Among 9 crystals of space group P4/mmm, we searched for one with a density of 7.112 g/cm³, within 0.200 g/cm³, calculating the density with PBE in SIESTA for one candidate at a time.

The previously known mean atomic mass of the candidates is tabulated below.

```
candidate  mean atomic mass (u)
TiTaNbAl5                  57.1
ScH2F                      16.5
AlSnAsSe                   74.9
Ba2SnPbO6                  69.7
Ti2CuPt                    88.6
CsKCl2                     60.7
KCu4S3                     48.7
Mn2ZnCd                    71.9
CsHf2InO6                  70.1
```

For crystals of space group P4/mmm, earlier results indicated that the density was mostly higher when the mean atomic mass was higher. The choice of candidates followed this trend.

First, 5.766 g/cm³ was obtained for TiTaNbAl5. Since the value fell short of the target, the next candidate was chosen with a higher mean atomic mass. The calculation for CsHf2InO6 (70.1 u) yielded 8.090 g/cm³. A linear estimate from the last two results indicated a mean atomic mass of about 64.6 u. The nearest remaining candidate, CsKCl2 (60.7 u), yielded 2.593 g/cm³. From a straight line through the two latest results, the target was expected near a mean atomic mass of 68.4 u. We therefore calculated Ba2SnPbO6, with 69.7 u, and obtained 7.211 g/cm³. The result met the target of 7.112 g/cm³ within the tolerance, and this crystal was taken as the one sought.